# Searching elemental crystals for a target bulk modulus

We calculate the bulk modulus of 11 elemental crystals with GFN1-xTB in tblite 0.8.0, one candidate at a time, until one comes within 9 GPa of 529 GPa. From earlier calculations, the volume per atom of every candidate is already known:

| candidate | structure | volume per atom (Å³) |
|---|---|---|
| Sn | P6_3/mmc | 34.5 |
| Ag | hcp | 18.9 |
| Ir | fcc | 15.2 |
| Ge | P6_3/mmc | 24.3 |
| Ru | hcp | 14.1 |
| W | bcc | 17.1 |
| Ti | hcp | 18.3 |
| Ag | fcc | 18.9 |
| Ir | hcp | 15.4 |
| Pd | hcp | 15.9 |
| C | diamond | 5.6 |

Previous results for elemental crystals show bulk modulus mostly decreasing as volume per atom increases, so the candidates are chosen with that in mind. The first candidate is Ti, and its bulk modulus comes out at 152 GPa. The result is below the target. Next is C, whose volume per atom is smaller at 5.6 Å³, and it comes out at 530 GPa. Since the value is within the tolerance, this is the crystal the search was meant to find.